Search over share of Na replaced by Ag for a given volume per atom of NaLiS (half-Heusler)

The runs below seek the share of Na replaced by Ag at which NaLiS (half-Heusler) has a volume per atom of 19.726 Å³, within 0.100 Å³. All of them were carried out with PBE in GPAW. Calculations in this data set can be run only at 0, 25, 50, 75 and 100 %, and no intermediate settings are available.

Starting at 75 %, the value obtained is 18.523 Å³. Because the value falls short of the target and the right direction cannot be told from a single run, a second run is placed at 100 %, with the result 18.145 Å³. That step moved away from the target. The search therefore turns to the other side, and the run at 25 % yields 19.411 Å³. Drawing a straight line through the two most recent results puts the target at about 6 %. The closest setting that can be used is 0 %, which gives 19.954 Å³. Between the neighbouring settings 0 % and 25 % the result passes the target of 19.726 Å³, but neither of them lands within the tolerance, and no setting satisfies the search. The nearest result belongs to 0 %, with 19.954 Å³. Interpolating linearly between the two gives an estimate of about 10 %.

The table below lists every run described above in the order in which it was carried out.

| share replaced (%) | volume per atom (Å³) |
|---|---|
| 75 | 18.523 |
| 100 | 18.145 |
| 25 | 19.411 |
| 0 | 19.954 |